The search covers 10 films that contain nitrogen. For each candidate, VASP calculates the ionisation energy with PBEsol. The target is 5.9 eV, with a tolerance of 0.1 eV. For each candidate, the band gap is already known from earlier calculations. The table shows these values.

```
candidate,crystal structure,film,band gap (eV)
CsCNO(100),Pnma,11.7 Å,4.4
GaAlN2(010),Pmc2_1,5.4 Å,2.3
GaInAsN(11-20),P3m1,7.5 Å,0.6
YSc4GaN6(110),–,"9 Å, Ga at the surface",0.3
Sc3Al2N5(100),C2/m,13.2 Å,0.9
Sr4MgZnN4(100),Cmmm,5.4 Å,0.2
Ga5P4N(100),Imm2,7.4 Å,1.4
Al3AsPN(11-20),P3m1,5.5 Å,0.6
Zn2NCl(010),Pna2_1,10.9 Å,2.1
AlIn5N6(10-10),P31m,10.4 Å,0.6
```

In earlier results for films that contain nitrogen, the band gap and the ionisation energy mostly rise together. Candidates with a larger band gap are therefore expected to have a higher ionisation energy. This guides the choice.

The first calculation is for AlIn5N6(10-10). The ionisation energy is 5.4 eV. The value falls short of the target. A crystal with a larger band gap is chosen next: Ga5P4N(100), at 1.4 eV. It gives 5.5 eV. The value is too low. GaAlN2(010) is calculated next, because its band gap of 2.3 eV is larger. The result is 5.9 eV. This crystal is the one that was looked for. The search ends here.